Calculations with VASP at the PBEsol0 level are used to find the biaxial strain in the (0001) plane at which GaAs (wurtzite) has a minimum direct gap of 1.76 eV ± 0.02 eV. All structures had been relaxed beforehand using PBE. Calculations are available only at -2.4, -1.2, 0, +1.2 and +2.4 %.

Starting value: 1.67 eV at 0 %. The result is too low. A second point at +1.2 % is needed to establish the direction. It gives 1.54 eV. The last two runs, joined by a straight line, give an estimate of -0.8 %. At -1.2 %, the nearest setting available, the result is 1.77 eV. This value meets the target within the tolerance, and the search is finished after three runs.